Which of 9 crystals that contain lead has a bulk modulus of 30 GPa, within 2 GPa? The bulk modulus is calculated for one candidate at a time with PET-OMat-S+D3(BJ) in UPET.

Earlier calculations give the mean nearest-neighbour distance of each candidate. They are listed below.

```
candidate   structure  mean nearest-neighbour distance (Å)
PbO            P4/nmm                                 2.34
Mg2SiPbP4         I-4                                 2.36
CsRbPb2I6      Pmn2_1                                 3.31
CdPbAs2         I-42d                                 2.67
HgPbTe2           R3m                                 2.90
Cs2SnPbBr6       P4/m                                 3.10
BaZr2PbO6      P4/mmm                                 2.26
SnPbO2           P4mm                                 2.25
SnPbI4           P2/m                                 3.20
```

Earlier data on crystals that contain lead link the mean nearest-neighbour distance to the bulk modulus. A larger mean nearest-neighbour distance there mostly means a lower bulk modulus. This directs the search.

First candidate: SnPbO2, with a bulk modulus of 37 GPa. This is too high. A crystal with a larger mean nearest-neighbour distance is next: PbO, with 2.34 Å. It gives 29 GPa. The crystal meets the target. No further candidates are needed.